## Finding the pressure at which TiMoN2 (P6_3/mmc) reaches a target density

Calculations with PBEsol in the unnamed plane-wave code determine at which pressure the density of TiMoN2 (P6_3/mmc) reaches 7.67 g/cm³ within 0.02 g/cm³. Calculations are available only at 0, 4, 8, 12 and 16 GPa.

At 0 GPa, the first run yields 7.42 g/cm³. As pressure raises the density and the result so far is too low, the search moves to 8 GPa, giving 7.59 g/cm³. From a straight line through the last two results, the target lies at about 11.8 GPa. We run at 12 GPa, the nearest setting available, and obtain 7.67 g/cm³. This is within tolerance of the target, and the search ends.